# Choosing strain along [100] under uniaxial stress to set the uniaxial stress of ZrHfO4 (P-4m2)

I search for the strain along [100] under uniaxial stress that brings the uniaxial stress of ZrHfO4 (P-4m2) to -2.92 GPa ± 0.40 GPa, calculating with PBE in GPAW. Runs are available at -2, -1, +1 and +2 % and at no other settings.

Starting at -2 %, I get -4.32 GPa.

Result so far: too low. It is known that more stretching needs more tensile stress, which points to +1 %. That run gives 2.10 GPa.

From a straight line through the last two points, the target lies at roughly -1.3 %. I use -1 % and get -2.10 GPa.

I stop here without a hit. The target, -2.92 GPa, falls between the results for the adjacent settings -2 % and -1 %, and neither result is close enough. I record -1 % as the closest, with -2.10 GPa, and a linear estimate of about -1.4 % for the point where -2.92 GPa would be reached.